### Dependence of the mean nearest-neighbour distance of Zr2TiVS8 (P-3m1) on pressure

The aim was to find the pressure for which the mean nearest-neighbour distance of Zr2TiVS8 (P-3m1) equals 2.4786 Å within 0.0010 Å. All runs used r2SCAN+D3(BJ) in GPAW. Calculations are available only at the following settings: 0, 1, 2 and 4 GPa.

The first setting, 4 GPa, gives a value of 2.4602 Å. It is known that pressure usually brings the atoms closer together. As the value so far was too low, the search moved to 2 GPa, where the result was 2.4704 Å. A linear estimate from the last two results places the target near 0.4 GPa. At the closest available setting, 0 GPa, we obtain 2.4817 Å. From a linear estimate based on the last two runs, the target should be reached near 0.5 GPa. The run at 1 GPa, the nearest available setting, gives 2.4759 Å. Although the target of 2.4786 Å is bracketed by the results at the adjacent settings 0 GPa and 1 GPa, neither result lies within the tolerance. Of the two, 1 GPa comes closest, giving 2.4759 Å. Interpolating linearly between them places the target near 0.5 GPa.